The aim is to find the share of Si replaced by Sn that brings the lattice parameter a of Si3Ge3N8 (Pm) to 7.86 Å within 0.03 Å. We calculate this with PET-OMat-S in UPET 0.3.1. We compute this quantity only at 0, 33.3, 66.7 and 100 %.

The search begins at 66.7 %, which yields 8.33 Å. This is too high, and a single run does not show which way to go, so we add a second run at 100 %, which gives 8.54 Å. The last step goes the wrong way, so we move to 33.3 %, on the other side, which gives 8.16 Å. The last step goes the right way but not far enough, so we continue to 0 %, which gives 7.87 Å. This run satisfies the tolerance and completes the search.

The table below lists all runs described above in the order in which we performed them.

\begin{tabular}{lr}
\hline
share replaced (\%) & a (Å) \\
\hline
66.7 & 8.33 \\
100 & 8.54 \\
33.3 & 8.16 \\
0 & 7.87 \\
\hline
\end{tabular}